### Searching over the strain along [110] under uniaxial stress for a wanted density of ZnAlCd (P4mm)

At which strain along [110] under uniaxial stress does the density of ZnAlCd (P4mm) reach 6.27 g/cm³? We allow a tolerance of 0.01 g/cm³ and find the answer with PBEsol calculations in VASP 6.6.1. The settings available to us are limited to -3, -2, -1 and 0 %, so the search has to stay within these values.

Our first calculation is at 0 %, and the result is 6.23 g/cm³. The value so far is too low. We know that stretching a crystal usually lowers its density, so the next setting should lie on the side this points to. We try −2 %, which gives 6.30 g/cm³. If we draw a straight line through the last two results, it meets the target at roughly −1.1 %. We take the closest available setting, −1 %, and get 6.27 g/cm³. This is within the tolerance, so we stop. In total the search needed three runs.